**Dependence of the minimum direct gap of HfSiO4 (I4_1/amd) on pressure**

For HfSiO4 (I4_1/amd), the pressure that gives a minimum direct gap of 5.587 eV within 0.020 eV is determined with PBE, using GPAW 26.7.0. No settings other than 0, 3, 6 and 12 GPa can be used for runs.

The initial calculation is performed at 3 GPa and yields 5.674 eV. A second run at 6 GPa is needed, because the first value is too high and one run gives no direction. It yields 5.753 eV. A straight-line estimate through the last two points gives about -0.3 GPa. The nearest available setting is 0 GPa, and it yields 5.585 eV. This lies within the tolerance of the target, and the search is stopped here.